At what pressure does KBr (CsCl type) reach a density of 3.737 g/cm³, within 0.040 g/cm³? I worked it out with PBEsol calculations in SIESTA 5.4.2. I can only run the calculations at 0, 2, 4 and 8 GPa, so the answer has to come from one of those settings.

At 0 GPa the first calculation gives 3.229 g/cm³.

The current value is too low. I went to 2 GPa because pressure raises the density, and that run returned 3.517 g/cm³.

Linearly, the last two runs point to about 3.5 GPa. I used 4 GPa, the nearest available setting, which comes out at 3.740 g/cm³.

With 3.740 g/cm³ at 4 GPa, the target of 3.737 g/cm³ is met after three runs.